Which of these 10 crystals with the rock-salt structure has an effective hole mass of 0.320 mₑ, within 0.030 mₑ? We calculate the effective hole mass one candidate at a time with PBE in FLEUR MaX-R8.1. All geometries come from an earlier relaxation with PBEsol. For each candidate, the band gap is known from calculations done before. The values are:

| candidate | band gap (eV) |
|---|---|
| BaTe | 1.6 |
| CaTe | 1.4 |
| NaI | 3.7 |
| LiH | 3.0 |
| CsF | 5.6 |
| PbS | 0.3 |
| CaO | 3.6 |
| MgS | 2.8 |
| SrTe | 1.7 |
| PbTe | 0.7 |

In earlier results for crystals with the rock-salt structure, those with a larger band gap have tended to show a larger effective hole mass, and we use that to choose the next candidate. The search opens with MgS. Its effective hole mass is 0.500 mₑ. That is too high, so we moved to a crystal with a smaller band gap: SrTe, at 1.7 eV. It gives 0.342 mₑ. With that, we have found the crystal we wanted, and no further candidates need checking.